At which pressure does the density of TaWAs2Cl2 (P-6m2) come to 9.103 g/cm³, within 0.050 g/cm³? I answered this with r2SCAN+D3(BJ) calculations in the unnamed code. Runs can be done at 0, 2, 4, 6 and 8 GPa and at no other setting.

The first run, at 0 GPa, gave 8.554 g/cm³. The current value is too low. Pressure raises the density, so I chose 2 GPa as the next setting. It gave 8.870 g/cm³. Following a straight line through the last two runs leads to about 3.5 GPa. The nearest available setting, 4 GPa, gave 9.114 g/cm³. Since this lies within the tolerance, no further runs were needed. The search took three runs in total.